**Crystals of space group Pmm2: selection by effective hole mass**

This section searches 14 crystals of space group Pmm2 for one with an effective hole mass of 0.33 mₑ to within 0.06 mₑ, calculating the effective hole mass of each candidate in turn with PBE in GPAW. The calculations used structures previously relaxed with PBEsol. Values of the minimum direct gap from earlier calculations are given for each candidate in the table below.

```
candidate,minimum direct gap (eV)
Al5InSb6,1.1
ScAl2InSb4,0.9
Zr3TiS8,1.1
Al3GaSb2As2,0.6
CaTi2SnO6,2.0
ZnCdSeS,1.0
Ba3CdSn4O12,1.2
Al3InSb2As2,0.4
Ga8SbAs6P,0.4
MgZnHg2Te4,0.4
AlInAsP,1.1
Ta3SbO10,2.0
Al5InP6,1.4
Zr3TiO8,2.8
```

The selection uses a trend seen in earlier results for crystals of space group Pmm2: a larger minimum direct gap mostly comes with a larger effective hole mass.

1. First, Al3GaSb2As2 is calculated, giving 0.15 mₑ.
2. Below target, so the next choice is ScAl2InSb4, with a larger minimum direct gap of 0.9 eV. It yields 0.31 mₑ.

With a deviation from 0.33 mₑ inside the tolerance, this crystal is the one sought.